The aim was to find which of 10 crystals of space group R3m that contain phosphorus had a band gap of 1.736 eV, within 0.070 eV. The band gap was calculated for one candidate at a time with r2SCAN in the unnamed plane-wave code. The geometries came from an earlier relaxation with PBEsol.

The candidates and their known mean atomic masses are listed below.

```
candidate   mean atomic mass (u)
Cu4PbP10                   51.41
AlInSbP                    73.63
Cu4SnP10                   45.51
Al2GaIn2P5                 50.82
In8As4PN3                  80.70
In5As3P2                   86.08
AlGaAsP                    50.65
Al2AsP                     39.96
In8As4P3N                  82.82
GaIn4P5                    68.39
```

The choice of candidates followed a trend seen in earlier results for crystals of space group R3m that contain phosphorus: where the mean atomic mass was higher, the band gap was mostly smaller. First, In5As3P2 was calculated. Its band gap came out as 0.442 eV. Too low. A lower mean atomic mass was sought, and Cu4PbP10, at 51.41 u, gave 0.517 eV. Below target, so the search moved to a lower mean atomic mass: Al2AsP (39.96 u) gave 1.720 eV. Target met by Al2AsP: 1.720 eV, after three runs.